**A wanted minimum direct gap and where to find it among crystals that contain aluminium**

Among 14 crystals that contain aluminium, we look for one whose minimum direct gap equals 1.795 eV to within 0.100 eV. The minimum direct gap is calculated with rSCAN in GPAW 26.7.0, one candidate after another. All crystal structures had first been relaxed with PBEsol, and the calculations were then carried out on those structures.

We already know the mean atomic mass of all the candidates, and it is given in the following table.

<table>
<tr><th>candidate</th><th>structure</th><th>mean atomic mass (u)</th></tr>
<tr><td>AlGa2AsP2</td><td>P3m1</td><td>50.5</td></tr>
<tr><td>AlGa2As3</td><td>Imm2</td><td>65.2</td></tr>
<tr><td>Y2AlInN4</td><td>P3m1</td><td>47.0</td></tr>
<tr><td>YAlN2</td><td>P3m1</td><td>36.0</td></tr>
<tr><td>AlGa7As5P3</td><td>Pm</td><td>61.4</td></tr>
<tr><td>AlP</td><td>zinc blende</td><td>29.0</td></tr>
<tr><td>InAlSb2</td><td>P-4m2</td><td>96.3</td></tr>
<tr><td>Al2GeO4</td><td>spinel</td><td>27.2</td></tr>
<tr><td>Al4GaP5</td><td>Cm</td><td>33.3</td></tr>
<tr><td>AlGa5P6</td><td>Cm</td><td>46.8</td></tr>
<tr><td>ZnAl4CdO8</td><td>F-43m</td><td>29.6</td></tr>
<tr><td>AlGaInP3</td><td>Cm</td><td>50.7</td></tr>
<tr><td>AlGa2PN2</td><td>I-4m2</td><td>37.6</td></tr>
<tr><td>Sc2AlGa3N6</td><td>P3m1</td><td>34.2</td></tr>
</table>

For crystals that contain aluminium, earlier results suggest that the mean atomic mass and the minimum direct gap tend to move in opposite directions: a higher mean atomic mass mostly comes with a smaller minimum direct gap. This helps us choose among the candidates.

For the first candidate, Al2GeO4, the minimum direct gap comes to 2.648 eV.

Since the result is too high, AlGa5P6 comes next. Its mean atomic mass of 46.8 u is higher. The calculation gives 2.211 eV.

A linear estimate from the last two results places the target near a mean atomic mass of 65.5 u. Among those left, AlGa2As3 comes closest with 65.2 u, and the calculation gives 1.392 eV.

If we draw a straight line through the last two results, the target falls at a mean atomic mass of roughly 56.1 u. The closest remaining candidate is AlGa7As5P3, at 61.4 u, which yields 1.504 eV.

Since the value is too low, the search turns to a lower mean atomic mass, choosing AlGaInP3 (50.7 u). It gives 2.023 eV.

At this point the search can go no further. The rule we have followed, together with what the calculations have shown, puts the mean atomic mass of the wanted crystal somewhere between 50.7 u and 61.4 u, yet none of the remaining candidates lies there. Of everything computed in the five runs, the value for AlGaInP3 came closest, at 2.023 eV.